Which of 10 cadmium vacancies has a defect formation energy of 5.2 eV, within 0.1 eV? Candidates are calculated one at a time, using r2SCAN in the unnamed code.

Each candidate has an outward shift of the neighbours from earlier calculations. These are listed below.

| candidate | crystal structure | defect | mean outward shift of neighbours (Å) |
|---|---|---|---|
| HgCdTe2 | P3m1 | Cd vacancy, cell of 35 atoms | -0.2 |
| MgZnCd2TeS3 | Pm | Cd vacancy (next to 3 S and 1 Te), cell of 31 atoms | -0.1 |
| MgZn3Cd2O6 | Cm | Cd vacancy (site 2 of 2), cell of 35 atoms | 0.1 |
| ZnCd6Se3S4 | R3m | Cd vacancy (site 4 of 6), cell of 41 atoms | -0.1 |
| MgCd5S6 | P3m1 | Cd vacancy (site 3 of 5), cell of 47 atoms | 0.0 |
| ZnCd3HgSe5 | Cm | Cd vacancy (site 2 of 4), cell of 39 atoms | -0.2 |
| Cd5TeSe2S2 | I-4m2 | Cd vacancy (next to 4 S), cell of 29 atoms | 0.0 |
| ZnCd2S3 | Imm2 | Cd vacancy, cell of 29 atoms | -0.1 |
| ZnCd5Te5S | P3m1 | Cd vacancy (site 3 of 5), cell of 35 atoms | -0.2 |
| Zn3CdO4 | P3m1 | Cd vacancy (site 2 of 2), cell of 47 atoms | 0.0 |

Among cadmium vacancies, a larger outward shift of the neighbours mostly goes with a higher defect formation energy. Earlier results show this. The choice of candidate follows it. The search starts with the Cd vacancy in ZnCd2S3. The result is 4.5 eV. The result is too low. Next is the Cd vacancy in MgCd5S6, with a larger outward shift of the neighbours (0.0 Å). It gives 4.6 eV. That is too low. The next candidate has a larger outward shift of the neighbours: the Cd vacancy in MgZn3Cd2O6, at 0.1 Å. It gives 5.2 eV. The result matches 5.2 eV. This crystal is the answer.